Among 13 crystals that contain indium, which one has an effective electron mass of 0.171 mₑ, to within 0.020 mₑ? Each candidate is calculated in turn with r2SCAN, using VASP 6.6.1. The geometries come from an earlier relaxation with PBE.

Earlier calculations give the minimum direct gap of each candidate, as listed in the table below.

```
candidate	structure	minimum direct gap (eV)
GaIn3P4	Cm	0.88
Al3InN4	P-6m2	2.55
ScGa2InO6	R3	3.29
Y3Al3In2N8	Cm	1.86
Ga4InN5	R3m	0.86
AlIn4P5	R3m	1.23
YSc2InN4	R3m	1.97
AlIn3N4	P-43m	0.79
ScAlInN3	Imm2	2.39
NaMn2InTe4	I-42m	2.05
YGa2InO6	R3	3.04
Y2GaInO6	P-6m2	2.98
YAl2In3N6	Cm	1.29
```

Previous work on crystals that contain indium shows that a larger minimum direct gap mostly comes with a larger effective electron mass, which gives us a sensible order in which to try the candidates. The search begins with ScAlInN3, for which the result is 0.560 mₑ. The result is above the target, so we move to a crystal with a smaller minimum direct gap. We choose Ga4InN5 (0.86 eV), which gives 0.117 mₑ. From a straight line through the two most recent results, we need a minimum direct gap of about 1.05 eV. GaIn3P4, with 0.88 eV, is the closest of the remaining candidates and gives 0.089 mₑ. Against expectation, the result for GaIn3P4 is further from the target. This shows that the minimum direct gap alone does not determine the outcome. We continue the search. Since the value is too low, we try YAl2In3N6, whose minimum direct gap is larger at 1.29 eV. The result is 0.184 mₑ. That is within the tolerance, so the search ends here after four runs.